The task is to find the biaxial strain in the (100) plane that brings the volume per atom of W4TeSe6S (Cm) to 20.091 Å³, within 0.030 Å³. Each run uses PET-OMat-S+D3(BJ) in UPET. Only the settings -2.25, -1.5, -0.75 and 0 % are available for this search.

The first run, at -1.5 %, gives 19.856 Å³. The value so far is too low. Since stretching a crystal usually gives it more volume, the search moves to -0.75 %, which gives 20.074 Å³. The value falls within the tolerance of the target, which ends the search.